### Which of the crystals that contain zinc has the wanted band gap

Among 10 crystals that contain zinc, I searched for a band gap of 3.154 eV within 0.100 eV, running r2SCAN+SOC in the unnamed code for one candidate at a time. Geometries come from an earlier relaxation with PBEsol. Known beforehand for each candidate is its mean atomic mass:

| candidate | structure | mean atomic mass (u) |
|---|---|---|
| Mg2Zn2Te3Se | R3m | 80.14 |
| ZnCoPt2O4 | P2/m | 72.31 |
| Zn2PI | P-6m2 | 72.16 |
| ZnSiO3 | R-3 | 28.29 |
| Zn2Cd6Se5S3 | R3m | 81.02 |
| MgZnAsF | P3m1 | 45.90 |
| ZnGeO3 | R-3 | 37.20 |
| TiZnTe4 | P2/m | 103.94 |
| ZnHgSeS | R3m | 94.25 |
| ZnSnO3 | R-3 | 46.42 |

For crystals that contain zinc, previous results show a trend: higher mean atomic mass, mostly smaller band gap. The choice of candidates follows it.

1. Starting with Mg2Zn2Te3Se, the band gap comes out as 0.905 eV.
2. The result is too low. ZnSnO3, whose mean atomic mass is 46.42 u and so lower, gives 2.141 eV.
3. Too low, so next a crystal with a lower mean atomic mass: ZnGeO3 (37.20 u), which gives 3.105 eV.

This crystal meets the target within the tolerance. Total: three runs.